### Matching a wanted ionisation energy across films with (110) faces

Among 15 films with (110) faces, the aim is to find a crystal with an ionisation energy of 6.176 eV, within 0.070 eV. Each candidate is calculated in turn, using HSE06+D3(BJ) in VASP. Structural relaxation was carried out earlier with PBEsol, and the relaxed structures served as input for these calculations. The following table gives the band gap of the candidates, taken from calculations made earlier.

```
candidate	crystal structure	film	band gap (eV)
SrTe(110)	rock salt	4.7 Å	2.98
LiAsSe2(110)	C2/m	5.4 Å	0.66
InAs(110)	zinc blende	8.6 Å	1.53
Zn5S3O2(110)	–	10 Å, O at the surface	2.50
SiC(110)	zinc blende	6.2 Å, H-capped	3.44
AlSb(110)	zinc blende	8.7 Å	1.32
LiCl(110)	rock salt	10.7 Å	6.39
CuI(110)	zinc blende	6.3 Å	2.02
InSb(110)	zinc blende	4.6 Å	1.74
BAs(110)	–	14 Å, As at the surface	1.03
Zn5Se2S3(110)	–	10 Å, Se at the surface	3.25
GaCuSe2(110)	I-42d	3.9 Å	2.90
SnC(110)	zinc blende	7.1 Å, H-capped	2.96
CdGeAs2(110)	I-42d	6.3 Å	0.86
ZnS(110)	zinc blende	7.6 Å	3.72
```

Earlier results for films with (110) faces indicate that a larger band gap mostly goes with a higher ionisation energy, and the workflow uses this to choose among the candidates.

Beginning with BAs(110), the workflow obtains an ionisation energy of 5.504 eV. This is too low, so the next candidate should have a larger band gap. The choice is Zn5S3O2(110), whose band gap is 2.50 eV, and it gives 6.180 eV. With this value the crystal meets the requirement, and no further candidates need to be calculated.